Which share of Se replaced by Te brings the lattice parameter b of HfTaSe2S2 (single layer) to 6.2853 Å, within 0.0070 Å, can be answered with PET-OMat-S calculations in UPET 0.3.1, and that is what was done here. Keep in mind that the available settings are limited to 0, 25, 50, 75 and 100 %.

Starting at 50 %, the calculation yields 6.2505 Å. The value is below the target. With only one run there is no way to know which direction helps, so a second calculation at 75 % follows and yields 6.2894 Å. This is close enough to the target of 6.2853 Å, and the search ends after two runs. Interpolated from the runs, exactly 6.2853 Å corresponds to around 72.4 %.